## Selecting among films that contain bismuth by band gap

Calculations with Quantum ESPRESSO 7.5 at the PBEsol level are applied to 14 films that contain bismuth, one at a time, to find a crystal whose band gap is 1.785 eV within 0.090 eV. As a starting point, the mean nearest-neighbour distance of every candidate is available from earlier calculations, and these values are given in the following table.

| candidate | crystal structure | film | mean nearest-neighbour distance (Å) |
|---|---|---|---|
| InBi(11-20) | – | 9 Å, In at the surface | 3.0797 |
| BiS2(001) | C2/m | 22.0 Å | 2.4437 |
| GaBi(001) | P4/nmm | 9.4 Å | 2.8870 |
| AuBiO3(010) | Ama2 | 19.8 Å | 2.0447 |
| Bi2O3(010) | P2_1/c | 16.2 Å | 2.1521 |
| BaBiBrO2(100) | I4mm | 6.1 Å | 2.4225 |
| SrBi2O6(11-20) | P-31m | 8.4 Å | 2.1144 |
| Ba2TaBiO6(010) | C2/m | 12.1 Å | 2.1278 |
| PbBi(001) | rock salt | 12.8 Å | 3.1314 |
| SrMg2Bi2(11-20) | P-3m1 | 9.6 Å | 2.9810 |
| Sr2Bi(100) | I4/mmm | 7.5 Å | 3.4085 |
| GaBiO3(11-20) | R3c | 8.3 Å | 1.9329 |
| Rb5Sr2Bi3(100) | I4/mmm | 5.9 Å | 3.5320 |
| Bi2SO2(101) | I4/mmm | 7.3 Å | 2.2943 |

Earlier results for films that contain bismuth show that those with a larger mean nearest-neighbour distance mostly have a smaller band gap, and this trend guided the choice of candidates.

1. The first candidate is SrMg2Bi2(11-20), whose band gap comes out as 0.683 eV.
2. Too low a result leads next to Bi2SO2(101), whose mean nearest-neighbour distance of 2.2943 Å is smaller, and the calculation gives 1.979 eV.
3. A straight line through the last two points indicates a mean nearest-neighbour distance of about 2.3971 Å, and BaBiBrO2(100), whose mean nearest-neighbour distance of 2.4225 Å is the nearest among the rest, returns 1.551 eV.

In this case the search was unsuccessful. Its guiding rule and the data gathered indicate that the wanted crystal would have a mean nearest-neighbour distance between 2.2943 Å and 2.4225 Å. Because no untested candidate lies within that interval, the search stopped at this point, with Bi2SO2(101)'s value of 1.979 eV as the nearest result.